Worked exercise: setting the effective hole mass of As2SeS2 (single layer) through the biaxial strain in its plane

Task: find the biaxial strain in its plane that gave As2SeS2 (single layer) an effective hole mass of 1.019 mₑ, to within 0.010 mₑ. The calculations were done with PBE in GPAW 26.7.0. Only -2, -1, 0, +1 and +2 % were open to calculation, so the answer had to be chosen from among these values.

The search started with a run at −2 %, which gave 0.722 mₑ.

With the first run at the end of the available range and its result too low, every remaining candidate lay on one side. We took 0 % next and obtained 0.871 mₑ.

According to a straight line through the two latest points, the target lay near +2.0 %. A run at +2 %, as close to this as possible, gave 1.020 mₑ.

This fell within the tolerance, so the search was complete after three runs.